Among 11 crystals of space group C2/m, which one comes to a density of 5.12 g/cm³, within 0.10 g/cm³? To find out, r2SCAN calculations are run in the unnamed plane-wave code, one crystal at a time. The table below gives the known mean atomic mass of each candidate.

```
candidate  mean atomic mass (u)
LaScO3                     46.4
GaInSe3                    84.3
SnPb3Te4                  156.3
Pb7SeS6                   123.0
NbAs2                      80.9
Al7Ni                      30.9
Co3NiSi8                   38.3
Ti2Mo5                     82.2
Si3SnO8                    27.6
In3Cu5O4                   60.5
CoNiMo6B6                  54.2
```

For crystals of space group C2/m, earlier results suggest that mean atomic mass and density rise together: a higher mean atomic mass usually means a higher density. This is how the candidates are chosen.

First calculated: Pb7SeS6, giving 7.55 g/cm³. That is above the target, so the next candidate has a lower mean atomic mass: In3Cu5O4, at 60.5 u. It gives 6.27 g/cm³. Since the value lies above the target, we take Al7Ni, whose mean atomic mass is lower at 30.9 u. Its result is 3.45 g/cm³. From the last two results, a straight line meets the target at a mean atomic mass of roughly 48.4 u. Among those left, LaScO3 is nearest with 46.4 u, and its result is 5.29 g/cm³. Through the last two results a straight line suggests a mean atomic mass near 45.0 u. Co3NiSi8, at 38.3 u, is the nearest of the remaining candidates and gives 5.07 g/cm³. That matches the target 5.12 g/cm³ within the tolerance, and the search ends after five runs.